Which of these 12 crystals of space group P6_3/mmc that contain tellurium reaches a density of 5.54 g/cm³, within 0.07 g/cm³? Candidates are calculated singly with PET-OMat-S in UPET. The mean atomic mass of each candidate is already known:

```
candidate  mean atomic mass (u)
ScTe                       86.3
CdTe                      120.0
CaTaTe3                   120.8
SmTe                      139.0
NaAuTe                    115.9
BaZrTe3                   122.3
GeTe                      100.1
ZrPbTe3                   136.2
SrZrTe3                   112.3
GaInTe3                   113.5
SnTe                      123.2
PbTe                      167.4
```

Earlier results for crystals of space group P6_3/mmc that contain tellurium show mean atomic mass and density mostly rising together: a higher mean atomic mass, a higher density. The next candidate is chosen accordingly.

First, NaAuTe. Its density comes out as 6.90 g/cm³. Since the value is too high, ScTe follows, its mean atomic mass being lower at 86.3 u. It yields 5.59 g/cm³. This crystal meets the tolerance and ends the search.